At what strain along [010] under uniaxial stress does the volume per atom of Si3Sn (Pmma) reach 24.69 Å³, to within 0.02 Å³? We answer this with GFN1-xTB calculations in tblite. Calculations are available only at 0, +1.5, +3 and +4.5 %, so the answer has to be one of these settings.

At 0 %, the starting point, the result is 24.30 Å³. +1.5 % is the next choice: the value is too low, and stretching a crystal usually gives it more volume. It yields 24.44 Å³. The linear estimate from the last two runs is about +4.2 %. The nearest setting we can use is +4.5 %, giving 24.68 Å³. Since this is within the tolerance of the target value, the search is complete after three runs.